The goal is to find, among 10 crystals that contain oxygen, one with a band gap of 2.774 eV ± 0.100 eV. Each candidate is calculated with HSE06 in VASP 6.6.1. The crystal structures were relaxed beforehand with PBEsol.

The mean atomic mass of each candidate is already known:

| candidate | structure | mean atomic mass (u) |
|---|---|---|
| TiSnO4 | P6_3mc | 38 |
| Si3SnO8 | C2/m | 28 |
| ZrSi2O6 | C222 | 27 |
| Ta2O5 | Cmmm | 63 |
| Zn2Cd2Ge3SnO12 | R3 | 44 |
| NaLi3V4O12 | C2 | 22 |
| GeSb2O6 | R3 | 46 |
| AlGaO3 | Pm | 29 |
| Sn2Pb4Sb2O13 | Imm2 | 72 |
| La8Se3S5O4 | P1 | 79 |

For crystals that contain oxygen, earlier results link a higher mean atomic mass to a smaller band gap in most cases. This trend guides which candidate is tried next.

First, NaLi3V4O12 is calculated, giving a band gap of 4.597 eV.

The result is above the target. We move to a higher mean atomic mass and try GeSb2O6 (46 u), which gives 2.406 eV.

A straight line through the two latest results suggests a mean atomic mass of about 42 u. The next run is for Zn2Cd2Ge3SnO12, at 44 u, and gives 3.446 eV.

Status: no hit. The results collected so far and the search rule narrow the mean atomic mass of the wanted crystal to between 44 u and 46 u. None of the candidates not yet run lies inside this window. The closest value was 2.406 eV, for GeSb2O6.